Finding the biaxial strain in the (001) plane that gives Ta (bcc) a desired basal-plane phonon-limited resistivity at 300 K

For Ta (bcc), we searched for the biaxial strain in the (001) plane that brings the basal-plane phonon-limited resistivity at 300 K to 14.67 μΩ cm, allowing a deviation of 0.06 μΩ cm, using r2SCAN as implemented in the unnamed code. Runs are available at -1, -0.5, +0.5 and +1 % and at no other settings.

Beginning at -1 %, we find 13.89 μΩ cm. Because the first run was already at a limit of the range and came out too low, the remaining choices all fall on one side. -0.5 % was next in line and produced 14.09 μΩ cm. Following a straight line through the two most recent runs, we expect the target around +0.95 %. At +1 %, the nearest available setting, we obtain 15.19 μΩ cm. A straight line through the last two runs reaches the target at about +0.29 %. The nearest available setting is +0.5 %, which gives 14.70 μΩ cm. This meets the target of 14.67 μΩ cm within the tolerance, which concludes the search.